To find the thickness of a film with (10-10) faces at which Pd6Si2Ge (P-62m) has a mean nearest-neighbour distance of 2.4134 Å within 0.0020 Å, runs at several settings are calculated with PET-OMat-S in UPET. Calculations are available only at 5.7, 11.3, 17 and 22.7 Å.

The search begins at 11.3 Å, which gives 2.4332 Å.

Too high so far. A second run at 22.7 Å is needed to see which way to go, and it gives 2.4593 Å.

The last step led away from the target, so 5.7 Å, on the opposite side, comes next. It gives 2.4121 Å.

Since the value is now within the tolerance, no further runs are needed. The search took three runs in all.